Search over the biaxial strain in the (0001) plane for ZnCd5S6 (R3), target band gap 1.122 eV, tolerance 0.004 eV. Method PBEsol, program GPAW. Only the following settings are open for runs: -3, -2, -1 and 0 %.

Run 1, at 0 %, gives 1.166 eV. The starting setting was the end of the available range, and its value was too high. The search can move in one direction only. Next: -1 %, giving 1.151 eV. From a linear estimate through the last two points, the target lies at about -2.9 %. The nearest setting available is -3 %, which gives 1.081 eV. The last two runs, joined by a straight line, put the target near -1.8 %. At -2 %, the nearest setting, the result is 1.123 eV. That meets the target 1.122 eV within tolerance. Search stopped after four runs.